Biaxial strain in the (0001) plane as a control on the mean nearest-neighbour distance of ScAl3O6 (R3)

Using PBEsol in VASP, we searched for the biaxial strain in the (0001) plane giving a mean nearest-neighbour distance of 1.883 Å for ScAl3O6 (R3), to within 0.001 Å. Runs were possible only at -1.5, -1, -0.5 and 0 %.

A first run at -1 % gave 1.877 Å. So far the value had been too low. As stretching a crystal usually moves its atoms apart, the search continued at 0 %, where the result was 1.888 Å. A straight line through the last two runs reached the target at about -0.45 %. The nearest available setting was -0.5 %, which gave 1.882 Å. This met the target of 1.883 Å within the tolerance after three runs in total.